Searching over the isotropic strain for a wanted pressure in KF (rock salt)

At which isotropic strain does the pressure of KF (rock salt) reach −1.62 GPa, within 0.06 GPa? Calculations with PBE in the unnamed plane-wave code should answer this. Calculations can be done at -3, -2.5, -2, -1.5, -0.5, +0.5, +1, +1.5, +2 and +2.5 % and at no other setting.

Run one is at −2.5 % and yields 2.64 GPa. We are too high at the moment. Since compressing the lattice raises the pressure, −2 % is the sensible next step. It comes out at 2.03 GPa. The linear estimate from the last two runs is about +0.99 %. The closest available setting is +1 %, and it gives −0.80 GPa. Going by a straight line through the last two results, the target should be near +1.87 %. At +2 %, the nearest setting, we get −1.49 GPa. Closer, but not there yet. We continue to +2.5 % and get −1.80 GPa. The search ends without a match. The target of −1.62 GPa falls between the results for +2 % and +2.5 %, two neighbouring settings, and neither result is close enough. +2 % comes nearest with −1.49 GPa. Interpolating linearly puts the target at about +2.21 %.